**Search for a given substitution energy in sulfur-doped crystals**

One candidate at a time, r2SCAN+rVV10 runs in the unnamed plane-wave code look for a crystal among 12 sulfur-doped crystals with a substitution energy of 2.476 eV, within 0.200 eV. The table lists the change in volume per atom of each candidate, as known from earlier calculations.

| candidate | crystal structure | defect | change in volume (%) |
|---|---|---|---|
| Sr3Ti2O7 | I4/mmm | S-doped, cell of 48 atoms | 2.659 |
| Ge2Sb2Te5 | P-3m1 | S-doped, cell of 36 atoms | -0.715 |
| BN | wurtzite | S-doped, cell of 72 atoms | 2.185 |
| CuBSe2 | I-42d | S-doped, cell of 32 atoms | -1.118 |
| BaCd2P2 | P-3m1 | S-doped, cell of 30 atoms | 0.450 |
| AlBP2 | C2/m | S-doped, cell of 48 atoms | 0.288 |
| MnCN2 | R-3m | S-doped, cell of 32 atoms | 2.511 |
| RuO2 | Pa-3 | S-doped, cell of 48 atoms | 1.888 |
| Cd2Si2As3P | C2 | S-doped, cell of 32 atoms | 0.658 |
| BaAl2O4 | P6_322 | S-doped, cell of 42 atoms | 4.270 |
| NbW3Se8 | P-6m2 | S-doped, cell of 36 atoms | -0.484 |
| Ti2O | CdI2 type | S-doped, cell of 27 atoms | 3.785 |

Among sulfur-doped crystals, those whose change in volume per atom is larger have mostly shown a higher substitution energy in earlier results. The search uses this as a guide.

The search starts with S-doped BaAl2O4, which gives 3.513 eV. This is too high. The next candidate should have a smaller change in volume per atom. S-doped Ti2O, at 3.785 %, gives 4.032 eV. Against the rule of thumb, S-doped Ti2O lands further from the target. The change in volume per atom alone does not decide the result, and the search continues. To come down, the next choice is S-doped Sr3Ti2O7, whose change in volume per atom of 2.659 % is smaller. It gives 4.189 eV. The result for S-doped Sr3Ti2O7 moved away from the target, against the rule of thumb, so change in volume per atom is not all that counts. The search goes on. To come down, the next choice is S-doped RuO2, whose change in volume per atom of 1.888 % is smaller. It gives 2.550 eV. This crystal fits the target, so the search stops here.